Determination of the biaxial strain in the (001) plane that yields a prescribed band gap in Rb2InAgCl6 (Fm-3m)

The aim is a band gap of 0.87 eV for Rb2InAgCl6 (Fm-3m), with a tolerance of 0.01 eV. The required biaxial strain in the (001) plane is located by a series of PBEsol calculations in SIESTA. Prior to these calculations, the structures were relaxed with r2SCAN. The settings considered here are restricted to -1.5, -1, -0.5 and 0 %.

An initial run is made at 0 % and results in 0.95 eV.

Since the result at the outermost setting already exceeded the target, only settings on one side were left. The calculation was then repeated with -0.5 %, which gave 0.91 eV.

A linear estimate from the last two runs places the target near -1.00 %. The closest setting available is -1 %, and it yields 0.87 eV.

The result is therefore sufficiently close to the target of 0.87 eV, and no further runs were needed.